### NiPdPt2 (Pmmm): adjusting strain along [010] under uniaxial stress to reach a chosen density

This search fixes the strain along [010] under uniaxial stress for which NiPdPt2 (Pmmm) reaches a density of 15.96 g/cm³, give or take 0.01 g/cm³. Calculations: PBE, Quantum ESPRESSO. We can run the calculations only at -3.6, -2.4, -1.2 and 0 %.

The run at 0 % gives 15.92 g/cm³. So far the value is too low, and stretching a crystal usually lowers its density. This points to −1.2 % as the next setting. It gives 15.96 g/cm³. The value is close enough to 15.96 g/cm³, so the search closes after two runs.